The question is which of 10 crystals of space group R32 has a volume per atom of 11.83 Å³. A tolerance of 0.10 Å³ is allowed. Each candidate is calculated one at a time with SevenNet-0 in SevenNet. For every candidate, the mean atomic mass is already known. It is listed below.

| candidate | mean atomic mass (u) |
|---|---|
| SrHfTi2O6 | 46 |
| NaLiNb2O6 | 31 |
| ScInO3 | 42 |
| ScIn3O6 | 49 |
| KLiNb2O6 | 33 |
| Zr3Nb3Hg2 | 119 |
| RbLiNb2O6 | 37 |
| LaLu2YO6 | 67 |
| TiAl2PbO6 | 41 |
| CsLiNb2O6 | 42 |

Earlier results for crystals of space group R32 show a pattern. Those with a higher mean atomic mass mostly have a larger volume per atom. This guides the choice.

The search begins with CsLiNb2O6. It gives 13.56 Å³. The value is too high. We choose NaLiNb2O6, whose mean atomic mass is lower, at 31 u. It returns 11.83 Å³. The result meets 11.83 Å³. So this crystal is the answer.